The search covers 10 crystals of space group P4/nmm that contain fluorine, looking for a refractive index of 1.783 within 0.020. I calculated the refractive index for one candidate at a time, with PBE in VASP. Previous calculations provide the minimum direct gap of all candidates, as follows:

\begin{tabular}{lr}
\hline
candidate & minimum direct gap (eV) \\
\hline
BaClF & 5.444 \\
SrClF & 5.949 \\
CaClF & 5.692 \\
BaZnNF & 1.554 \\
SrBrF & 4.990 \\
PbClF & 3.463 \\
BaBrF & 4.863 \\
LaOF & 4.705 \\
BaIF & 4.033 \\
PbIF & 2.347 \\
\hline
\end{tabular}

A helpful pattern from earlier work on crystals of space group P4/nmm that contain fluorine is that those with a larger minimum direct gap mostly have a lower refractive index. We can use that to decide which candidate to try.

The first candidate is BaZnNF, and its refractive index comes out at 2.392.

This is more than the target, which points toward a larger minimum direct gap. SrBrF, with 4.990 eV, gives 1.780.

This is close enough to the target of 1.783, so the search ends here, after two runs.